### Target density for HfTaMoC3 (P-3m1): scan of pressure

At which pressure does the density of HfTaMoC3 (P-3m1) reach 12.514 g/cm³ within 0.040 g/cm³? Determined by calculations with PBEsol in GPAW 26.7.0. The available settings are limited to 0, 5, 10, 15 and 20 GPa.

The first run, at 10 GPa, gives 12.628 g/cm³. 5 GPa comes next, because the value is too high and pressure raises the density. It yields 12.447 g/cm³. Search ended without a match. Results for the adjacent settings 5 GPa and 10 GPa enclose 12.514 g/cm³ but are outside tolerance. 5 GPa comes closest with 12.447 g/cm³, and a straight line between the two crosses the target near 6.9 GPa.